Among 13 films that contain silicon I want to find one with an electron affinity of 4.490 eV, within 0.080 eV. The electron affinity is computed with PBEsol in GPAW for one candidate after another. The geometries used here come from an earlier relaxation with PBE, which is a different method. Here is the band gap of each candidate, as found in earlier calculations.

```
candidate        crystal structure                   film  band gap (eV)
Y2Si2O7(110)                  C2/m                 16.3 Å          4.211
SiGe2C(11-20)                 P3m1                  7.2 Å          0.187
HfSiC2(11-20)               P6_3mc                  8.3 Å          1.050
SnSiO4(100)                   P2_1                  9.3 Å          2.461
HfSiO4(110)               I4_1/amd                 11.7 Å          4.447
TiSiC2(11-20)               P6_3mc                  8.1 Å          0.570
Si2SO3(0001)                     –  7 Å, S at the surface          2.764
HfSiSe(100)                 P4/nmm                  7.1 Å          0.201
SiGe2Pb(11-20)                 R3m                  4.2 Å          0.453
SiGe2Sn3C6(010)                 Cm                 15.3 Å          0.450
SiO2(110)                   C222_1                  4.4 Å          5.424
SiC(110)               zinc blende       20.1 Å, H-capped          1.458
MgSiO3(001)                   C2/c                  9.9 Å          2.825
```

For films that contain silicon, I know from earlier results that the electron affinity mostly falls as the band gap rises. Where I need a smaller electron affinity, I pick a candidate whose band gap is larger. I start with SiC(110), whose electron affinity comes out at 3.496 eV. Too low, then. I move to SiGe2C(11-20), whose band gap is smaller at 0.187 eV, and get 4.504 eV. This is close enough to the target of 4.490 eV, so I stop here with this crystal after two runs.